Which of the 12 sheets that contain selenium has an effective hole mass of 1.280 mₑ, within 0.100 mₑ? To answer this, candidates were calculated one after another with GLLB-SC in GPAW. The structures were not relaxed in this step but had already been optimised with r2SCAN+D3(BJ). For reference, the previously calculated band gap of each candidate is given in the table.

```
candidate           form  band gap (eV)
ZrSeS       single layer           1.74
WTeSe           3 layers           0.42
Sn3Se2S4        2 layers           1.80
AlSe            2 layers           2.77
MoTeSe      single layer           1.77
W2TeSe2S    single layer           2.02
W2Se3S      single layer           2.19
GaSe            4 layers           2.12
HfPtSe2S2       2 layers           0.68
TiPt2Se4S2      2 layers           0.70
Ga2TeSe         2 layers           1.71
Ga4Se3S         2 layers           2.77
```

Earlier data for sheets that contain selenium suggest that the band gap and the effective hole mass vary together: where the band gap is larger, the effective hole mass is mostly larger as well. The choice of candidates followed this pattern.

The initial candidate was Sn3Se2S4, whose effective hole mass came out at 0.404 mₑ.

With the result below the target, the search moved to W2Se3S, whose band gap is larger at 2.19 eV, and obtained 0.420 mₑ.

To raise the value, a candidate with a larger band gap was selected. AlSe, with 2.77 eV, gave 1.315 mₑ.

As the value lies within the tolerance, this is the crystal sought, found after three runs.